**Which thickness of a film with (110) faces gives MgVO3 (Cmcm) the wanted maximum atomic spin moment**

The task was to set the thickness of a film with (110) faces so that MgVO3 (Cmcm) had a maximum atomic spin moment of 0.947 μB, within 0.004 μB. Calculations with LDA in GPAW 26.7.0 answered it. The geometries came from an earlier relaxation with HSE06. We could run the calculations at 4.7, 9.3, 14 and 18.6 Å and at no other settings.

At 4.7 Å, the first run gave 0.782 μB. The first run sat at the edge of the available settings, and its value came out too low. That left one side to search. 14 Å came next and gave 0.958 μB.

One result at 4.7 Å was on one side and one at 14 Å on the other. We ran at 9.3 Å, between them, and got 0.949 μB. This lay within the tolerance of the target, so we stopped.